**Finding a crystal with the wanted minimum direct gap among crystals of three elements**

Which of 12 crystals of three elements has a minimum direct gap of 1.42 eV, within 0.20 eV? We calculate the minimum direct gap one candidate at a time with PBEsol in CP2K 2026.2.

Earlier calculations give the formation energy for every candidate, as the following table shows.

| candidate | formation energy (eV/atom) |
|---|---|
| KGeI3 (cubic perovskite) | −0.977 |
| LuAl3O6 (R3) | −3.137 |
| ScGaO3 (R-3c) | −2.602 |
| ZrSi2N4 (P2_1/m) | −1.253 |
| TiSiC2 (R3m) | −0.099 |
| Sc2SnTe (I-42d) | −0.311 |
| Na2PtH6 (Fm-3m) | −0.420 |
| TiWO5 (Pmn2_1) | −2.557 |
| Ga2AsP (Pmn2_1) | −0.321 |
| ScTaO4 (P2_1/c) | −3.309 |
| ScAlO3 (R-3c) | −3.263 |
| BaPtS3 (P6_3/mmc) | −1.096 |

Earlier results for crystals of three elements suggest a rule of thumb. If the formation energy is higher, the minimum direct gap is mostly smaller, and this steers the search.

For Na2PtH6, the first candidate, we get 4.36 eV. Too high, so we pick TiSiC2, with a higher formation energy of −0.099 eV/atom, and get 1.35 eV. That makes this crystal the one we want, and we stop here.